At what biaxial strain in the (0001) plane does the minimum direct gap of Li4NCl (R-3m) reach 1.902 eV, within 0.004 eV? Calculations with WC in FLEUR are used to answer this. The crystal structures were relaxed beforehand with PBEsol. The available settings are limited to -1, -0.5, 0, +0.5 and +1 %.

A first calculation at 0 % gives 1.920 eV. Being above the target, this result alone does not show which way to move. A run at −1 % gives 1.957 eV.

A straight line through the two latest runs meets the target at roughly +0.49 %. The next run is therefore at +0.5 %, the nearest available setting, giving 1.899 eV. The result lies within the tolerance, so the search stops here.

All runs from this section are summarized below in chronological order.

```
strain (%)  minimum direct gap (eV)
0                             1.920
−1                            1.957
0.5                           1.899
```